The aim is to find which of 12 crystals of 5 elements has a bulk modulus of 68.0 GPa, within 4.0 GPa. The bulk modulus is calculated for one candidate at a time with PET-MAD-S 1.6+D3(BJ) in UPET 0.3.1.

For each candidate, the mean nearest-neighbour distance has been determined in earlier calculations:

| candidate | structure | mean nearest-neighbour distance (Å) |
|---|---|---|
| Bi2Sb2Te2SeS3 | Pm | 2.7890 |
| HfSi3GeSnN8 | Pm | 1.7910 |
| Mg7CdTe2Se2S4 | Pm | 2.5051 |
| YAl6GaIn4N12 | P1 | 1.9422 |
| HgH4C3NF2 | P-1 | 1.4367 |
| Bi3SbTe3SeS2 | Cm | 2.8128 |
| AlGaIn6Sb6P2 | Imm2 | 2.6019 |
| Mg2Cd2Te2SeS | Pmm2 | 2.5985 |
| MgCd3Te2SeS | Pmm2 | 2.6243 |
| Bi4Sb4TeSe6S5 | Pm | 2.7739 |
| AlCdAgHgTe4 | I-4 | 2.6913 |
| Zn2Cd2TeSe2S | P3 | 2.4812 |

The choice was guided by a trend found in earlier results for crystals of 5 elements: where the mean nearest-neighbour distance is larger, the bulk modulus is mostly lower.

The first candidate is AlCdAgHgTe4, with a calculated bulk modulus of 44.8 GPa.

To raise the result, a candidate with a smaller mean nearest-neighbour distance is selected: Zn2Cd2TeSe2S (2.4812 Å), giving 54.7 GPa.

The result lies below the target, so YAl6GaIn4N12, whose mean nearest-neighbour distance is smaller at 1.9422 Å, is calculated next. It yields 174.9 GPa.

Within the set of candidates, the search produced no match. According to the results and the rule governing the search, a mean nearest-neighbour distance between 1.9422 Å and 2.4812 Å would be required. No untried candidate has a value in this interval. The result closest to it was 54.7 GPa, for Zn2Cd2TeSe2S.